**Matching a wanted strain normal to the plane for ZnCd5Se3S3 (P3m1) by adjusting the biaxial strain in the (0001) plane**

For ZnCd5Se3S3 (P3m1), which biaxial strain in the (0001) plane brings the strain normal to the plane to 0.80 %, within 0.08 %? Each trial is a PET-OMat-S calculation in UPET 0.3.1. The available settings are -1, -0.5, +0.5 and +1 %. There are no runs at any other setting.

Starting point: +1 %, which gives -0.82 %. The value so far is too low. Since a crystal that is stretched in a plane usually gets thinner across it, the next setting to try is -0.5 %, on the side that this points to. It gives 0.39 %. On a straight line through the last two results, the target sits at about -1.01 %. At -1 %, the nearest setting, we get 0.77 %. Inside the tolerance. The search finishes after three runs.